Which of 11 indium vacancies has a defect formation energy of 2.9 eV, within 0.1 eV? To answer this, candidates are calculated one after another using PET-OMat-S+D3(BJ) in UPET.

The outward shift of the neighbours of each candidate is known from earlier calculations and is listed below.

| candidate | crystal structure | defect | mean outward shift of neighbours (Å) |
|---|---|---|---|
| InN | zinc blende | In vacancy, cell of 31 atoms | 0.220 |
| AlGaIn4Sb6 | Pm | In vacancy (site 4 of 4), cell of 23 atoms | -0.350 |
| InCuGeSe4 | I-4 | In vacancy, cell of 34 atoms | -0.474 |
| GaInAsP | P3m1 | In vacancy, cell of 35 atoms | -0.347 |
| Al2In2AsP3 | Cm | In vacancy (site 2 of 2), +0.5% biaxial strain in the (001) plane, cell of 47 atoms | -0.359 |
| Al2In3SbAs4 | R3m | In vacancy (site 2 of 3), cell of 29 atoms | -0.421 |
| In2BiSbTe6 | – | In vacancy (site 2 of 2), sheet, cell of 19 atoms | -0.436 |
| Sc2AlInN4 | P2/m | In vacancy, cell of 31 atoms | 0.041 |
| InSe | P-6m2 | In vacancy (site 2 of 2), cell of 31 atoms | -0.770 |
| GaInSeS | P3m1 | In vacancy (next to 1 Ga and 3 S), cell of 31 atoms | -0.079 |
| In5Sb3As2 | R3m | In vacancy (site 5 of 5), cell of 29 atoms | -0.659 |

In earlier work on indium vacancies, those with a larger outward shift of the neighbours were mostly found to have a higher defect formation energy. Candidates are picked with this in mind.

First to be calculated is the In vacancy in Al2In2AsP3, with a defect formation energy of 4.0 eV. Since the result is above the target, the In vacancy in InCuGeSe4 is chosen next for its smaller outward shift of the neighbours of -0.474 Å. Its result is 2.9 eV. That matches the target of 2.9 eV to within tolerance, so this crystal is the one sought, found after two runs.